### Finding the biaxial strain in the (001) plane that gives BaCaTi2O6 (Amm2) the wanted mean nearest-neighbour distance

We want to know at what biaxial strain in the (001) plane the mean nearest-neighbour distance of BaCaTi2O6 (Amm2) comes to 2.012 Å, give or take 0.001 Å. To find out, we run PET-OMAD-S in UPET. The settings we are able to run are -1, 0, +1 and +2 %, and no others.

The first run, at +1 %, gives 2.020 Å.

The result so far is too high. Since stretching a crystal usually moves its atoms apart, the next run uses -1 %, which gives 2.012 Å.

This value is close enough to the target, and we stop after two runs.